Calculations with VASP at the PBE+D3(BJ) level are used to find the strain along [1-100] under uniaxial stress at which W2TeS3 (P3m1) has a density of 8.732 g/cm³ ± 0.010 g/cm³. Calculations are available only at -3.6, -2.4, -1.2 and 0 %.

Starting value: 8.658 g/cm³ at 0 %. -2.4 % is chosen next. The value so far is too low, and stretching a crystal usually lowers its density. The run with -2.4 % gives 8.800 g/cm³. Fitting a straight line to the last two results puts the target near -1.3 %. The run at -1.2 %, the closest available setting, gives 8.729 g/cm³. The result matches 8.732 g/cm³ within the tolerance. The search ends after three runs.